For WMo3Te8 (Pmm2), find the biaxial strain in the (010) plane that gives a mean nearest-neighbour distance of 2.727 Å, to within 0.001 Å. You compute each setting with rev-vdW-DF2 in VASP 6.6.1. Only the settings -1.6, -0.8, 0, +0.8 and +1.6 % are available for runs.

A first calculation at +1.6 % gives 2.743 Å.

So far the result is too high. We know that stretching a crystal usually moves its atoms apart. This tells us which side to search, and the next run uses 0 %, which gives 2.732 Å.

Drawing a straight line through the last two results puts the target near -0.73 %. The run at -0.8 %, the nearest setting, gives 2.727 Å.

The value is within the tolerance, and the search ends after three runs.